# Search among crystals that contain tantalum for a given formation energy

I searched 15 crystals that contain tantalum for a formation energy of -0.9277 eV/atom within 0.1000 eV/atom. The formation energy of each candidate was computed individually with PBE in SIESTA 5.4.2. The candidates and their known mean atomic masses are as follows.

<table>
<tr><th>candidate</th><th>mean atomic mass (u)</th></tr>
<tr><td>Ta2NbN3 (P6_3/mmc)</td><td>83</td></tr>
<tr><td>TaSbO5 (Pmmm)</td><td>55</td></tr>
<tr><td>TaAlCoIr (P4mm)</td><td>115</td></tr>
<tr><td>HfTa (I4_1/amd)</td><td>180</td></tr>
<tr><td>Ta2CuAgO6 (R32)</td><td>63</td></tr>
<tr><td>Ta2Nb (P-3m1)</td><td>152</td></tr>
<tr><td>Ta2NbPO10 (Pm)</td><td>46</td></tr>
<tr><td>Ta2Nb3P5 (R-3m)</td><td>80</td></tr>
<tr><td>KTaBi2O6 (P4mm)</td><td>73</td></tr>
<tr><td>Ta2NbSiC2 (I4mm)</td><td>84</td></tr>
<tr><td>TaVN (P4/nmm)</td><td>82</td></tr>
<tr><td>HfTa3W2N6 (Pmm2)</td><td>98</td></tr>
<tr><td>TaNbV (Imma)</td><td>108</td></tr>
<tr><td>LaTaO4 (P-4m2)</td><td>64</td></tr>
<tr><td>RbLiTa2O6 (Fm-3m)</td><td>55</td></tr>
</table>

Among crystals that contain tantalum, a higher mean atomic mass has mostly gone with a higher formation energy in earlier results. This guided the choice of candidates.

I began with LaTaO4, which gave -2.9559 eV/atom. With the result too low, a higher mean atomic mass was called for, and Ta2Nb (152 u) came next, giving -0.0027 eV/atom. From the last two results, a linear estimate pointed to a mean atomic mass of about 124 u. Among the remaining candidates, TaAlCoIr was closest, with 115 u, and its result was -0.5969 eV/atom. I estimated the required mean atomic mass at about 94 u with a straight line through the last two points. HfTa3W2N6, at 98 u, was the closest match left and gave -0.9033 eV/atom. Its value matches the target of -0.9277 eV/atom within the tolerance, so this is the crystal I was looking for.